**Finding the biaxial strain in the (0001) plane that gives AlGa2N3 (P3m1) a chosen in-plane stress**

The task is to find the biaxial strain in the (0001) plane at which AlGa2N3 (P3m1) has an in-plane stress of 5.0 GPa. A result within 0.9 GPa counts. We use HSE06 in VASP 6.6.1. The available settings are -2, -1, +1 and +2 %. No values in between can be computed here.

We begin with a run at +2 %. It returns 8.8 GPa.

So far the value is too high. Since more stretching needs more tensile stress, the search moves to -1 %. That run gives -4.8 GPa.

Draw a straight line through the last two runs. It reaches the target at about +1.2 %. The nearest available setting is +1 %. It gives 4.5 GPa.

This is within the tolerance, and the search ends. In total we made three runs.